## Searching crystals of space group C2 for a target volume per atom

This search covers 10 crystals of space group C2. The goal is a volume per atom of 17.1 Å³ within 0.8 Å³, and we calculate candidates one at a time using PET-OMat-S in UPET. For every candidate, the mean atomic mass is known in advance. Here they are:

| candidate | mean atomic mass (u) |
|---|---|
| Cu4SiCO6 | 32.52 |
| K2Hg3Ge2Te8 | 123.07 |
| K2Hg3Ge2Se8 | 97.13 |
| Li2HfWO6 | 47.22 |
| NiPd5C2 | 76.85 |
| Si5Ge7 | 54.07 |
| InAlN2 | 42.45 |
| K2Hg3Ge2S8 | 72.11 |
| Zr2Hf3Ti2Si5 | 79.51 |
| Ti2GaSeS2 | 51.42 |

To pick the next candidate, it helps that in earlier results for crystals of space group C2, those with a higher mean atomic mass mostly had a larger volume per atom.

First up is NiPd5C2, with a volume per atom of 12.9 Å³. Below the target. Zr2Hf3Ti2Si5 has a higher mean atomic mass, 79.51 u, and gives 17.7 Å³. This is the crystal we were looking for, so the search stops here.